The target is a longitudinal speed of sound of 4.18 km/s, within 0.30 km/s, among 12 crystals that contain beryllium. Each candidate is calculated in turn with PBEsol, using Quantum ESPRESSO. Below, the mean nearest-neighbour distance of each candidate is given as found in earlier calculations.

```
candidate	structure	mean nearest-neighbour distance (Å)
Zn3BeSe4	P-43m	2.32
Be5Pt	F-43m	2.22
Be2TeSe	I-42d	2.28
Be2SeS	P-4m2	2.14
BeCdTeSe	Pmm2	2.42
Be4Te3Se	P-4m2	2.36
Be5Pd	F-43m	2.22
CaBe2N2	P-3m1	1.88
Be2B	antifluorite	1.97
BeO	zinc blende	1.65
MgBe3O4	Pm	1.67
LiBeSb	P4/nmm	2.63
```

Within crystals that contain beryllium, earlier results link a larger mean nearest-neighbour distance to a lower longitudinal speed of sound in most cases, which guides the choice of candidates.

1. Be2TeSe comes first. Its longitudinal speed of sound is 5.23 km/s.
2. Too high a value calls for a larger mean nearest-neighbour distance. The candidate Be4Te3Se, with 2.36 Å, is calculated next and gives 4.96 km/s.
3. Linear estimate: a mean nearest-neighbour distance near 2.59 Å. The closest remaining candidate is LiBeSb, at 2.63 Å, with a result of 4.12 km/s.

This crystal matches the target of 4.18 km/s and is the one that was looked for. The search ends after three runs.